Which of 10 crystals of three elements has a Debye temperature of 295.58 K, within 10.00 K? To find out, we calculate the Debye temperature with MACE-MPA-0 in MACE, one candidate at a time. The following table gives, for each candidate, the mean nearest-neighbour distance found in earlier calculations.

| candidate | mean nearest-neighbour distance (Å) |
|---|---|
| Fe3Co2Pd (P-3m1) | 2.463 |
| Mg2SeS (P3m1) | 2.504 |
| RbBiSe2 (R-3m) | 3.115 |
| Ge2CO6 (C2) | 1.561 |
| ScInO3 (cubic perovskite) | 2.216 |
| Al2CoPd6 (Cm) | 2.591 |
| Na2AgSn (P6_3/mmc) | 3.053 |
| Zr2Si3O10 (Imm2) | 1.706 |
| ZrIn2N3 (Immm) | 2.323 |
| ZrNi2Sn (P6_3/mmc) | 2.613 |

A useful guide here comes from earlier results for crystals of three elements. In these, a larger mean nearest-neighbour distance is mostly found together with a lower Debye temperature, and we chose candidates accordingly.

The first candidate is RbBiSe2, and its Debye temperature comes out as 180.41 K. This is too low, so we next take a crystal with a smaller mean nearest-neighbour distance: Mg2SeS, whose mean nearest-neighbour distance is 2.504 Å. It gives 288.67 K. This crystal is therefore the one we set out to find, with 295.58 K as the target, and no further candidates needed checking.